Target bulk modulus among crystals that contain carbon

The 11 crystals that contain carbon are searched for a bulk modulus of 66 GPa, within 7 GPa, by calculating one candidate at a time with PET-OMAD-S in UPET. Earlier calculations provide the formation energy of every candidate, listed below.

| candidate | formation energy (eV/atom) |
|---|---|
| Si3GeC2 (C222) | 0.18 |
| TiTaNb2C4 (I-4m2) | -0.76 |
| ZrHf3Al2C2 (P3m1) | -0.73 |
| Hf3C2N (Immm) | -1.40 |
| Zr3HfC3N (R3m) | -1.25 |
| Hf2SiC (R-3m) | -0.81 |
| Si8GeC (Imm2) | 0.15 |
| ZrAlC2 (P4/mmm) | -0.02 |
| In2CS (P3m1) | 0.26 |
| Y6SiPbC2 (P4/mmm) | -0.60 |
| ZrSi3Ge3C (P3m1) | 0.00 |

For crystals that contain carbon, earlier results link a higher formation energy mostly to a lower bulk modulus. The search uses this to choose candidates. The first candidate is TiTaNb2C4, with a bulk modulus of 274 GPa. Too high, hence a higher formation energy. In2CS, at 0.26 eV/atom, gives 69 GPa. With the result inside the tolerance of the target, this crystal is the one sought. The search took two runs.